Target: a lattice parameter a of 5.529 Å, within 0.100 Å, among 8 crystals of space group I4/mcm. Calculations run one candidate at a time, with optB88-vdW in CP2K. Each candidate is listed with its mean atomic mass, which is already known.

| candidate | mean atomic mass (u) |
|---|---|
| Hf2Rh | 153 |
| Zr2Rh | 95 |
| InTlTe2 | 144 |
| InTlSe2 | 119 |
| KAuF4 | 52 |
| InTlS2 | 96 |
| CdGeS2 | 62 |
| SrTiO3 | 37 |

Earlier results for crystals of space group I4/mcm show that those with a higher mean atomic mass mostly have a larger lattice parameter a. This guides the choice.

1. Starting with Zr2Rh: 6.527 Å.
2. The value lies above the target. A lower mean atomic mass is called for, and CdGeS2, at 62 u, gives 8.423 Å.
3. Against the rule of thumb, CdGeS2 moved the result away from the target. So the mean atomic mass is not the only factor. Searching on. Since the value is too high, SrTiO3 is tried next for its lower mean atomic mass of 37 u. It gives 5.544 Å.

That matches the target of 5.529 Å within the tolerance. Search done after three runs.